The question is which biaxial strain in the (0001) plane gives LiNbO3 (R-3c) a density of 4.72 g/cm³, within 0.02 g/cm³. Runs at several settings with PBEsol in VASP 6.6.1 answer it. For reference, the available settings are -3, -1.5, 0, +1.5 and +3 %, and no others.

A first run is made at 0 %. The result is 4.64 g/cm³. So far the result is too low, and stretching a crystal usually lowers its density. The search therefore continues with -1.5 %, and the value becomes 4.73 g/cm³. That is close enough to the target of 4.72 g/cm³, and the search stops here.